# Adjusting pressure to reach a target density for Si2Sn3C3 (Amm2)

The task is to find the pressure at which Si2Sn3C3 (Amm2) has a density of 5.024 g/cm³, to within 0.030 g/cm³. I use PBE in VASP for the runs. Runs are possible at 0, 3, 6 and 9 GPa, and at no settings outside this list.

My first run is at 6 GPa and gives 5.453 g/cm³. At this point the result was too high. It is known that pressure raises the density, so the next run used 3 GPa and gave 5.255 g/cm³.

Drawing a straight line through the last two points, I expect the target at about -0.5 GPa. The run at 0 GPa, the nearest setting, gives 5.020 g/cm³. The search is complete after three runs, as the result falls within the tolerance.